### Locating a crystal with a specified shear modulus among crystals of space group Pmn2_1 that contain phosphorus

Which of the 10 crystals of space group Pmn2_1 that contain phosphorus has a shear modulus of 24.11 GPa, to within 3.00 GPa? The shear modulus is calculated for one candidate at a time with PET-MAD-S 1.6 in UPET. For reference, the table below lists the volume per atom of every candidate, taken from earlier calculations.

```json
[
  {"candidate": "In3AsP2", "volume per atom (Å³)": 26.58},
  {"candidate": "Zr2AlP", "volume per atom (Å³)": 17.95},
  {"candidate": "In2SbP", "volume per atom (Å³)": 29.95},
  {"candidate": "Ga2InSbAsP", "volume per atom (Å³)": 25.45},
  {"candidate": "Ca6AsPN2", "volume per atom (Å³)": 21.06},
  {"candidate": "Ag3PSe4", "volume per atom (Å³)": 24.32},
  {"candidate": "RuWP2", "volume per atom (Å³)": 13.95},
  {"candidate": "Ru2AsP", "volume per atom (Å³)": 14.37},
  {"candidate": "OsBiP", "volume per atom (Å³)": 19.33},
  {"candidate": "OsSbP", "volume per atom (Å³)": 18.25}
]
```

The search draws on a trend seen in earlier results for crystals of space group Pmn2_1 that contain phosphorus, where a larger volume per atom mostly comes with a lower shear modulus.

1. The calculation for In3AsP2, the first candidate, yields a shear modulus of 28.03 GPa.
2. Too high. The next choice is In2SbP, whose volume per atom of 29.95 Å³ is larger, and it yields 24.86 GPa.

This crystal meets the target of 24.11 GPa, which concludes the search after two runs.